Using PBE in VASP, we search for the share of Cu replaced by Al that gives Cu (fcc) a volume per atom of 15.12 Å³, within 0.20 Å³. The choice is limited to 0, 25, 50, 75 and 100 %, because runs were possible only at these settings.

The search begins at 25 %, and the result there is 12.57 Å³. This lies below the target. To find out which way to go, a second run is made at 0 %, and it gives 11.99 Å³. The last step led away from the target. Switching to the other side at 50 % gives 13.56 Å³. A linear estimate from the last two runs puts the target at about 100 %, so the next run is at 100 %, the nearest setting available. It gives 16.51 Å³. The last two runs give a linear estimate of about 76 %. The nearest setting to this is 75 %, where the result is 15.18 Å³. This is within the tolerance, so the search ended after five runs.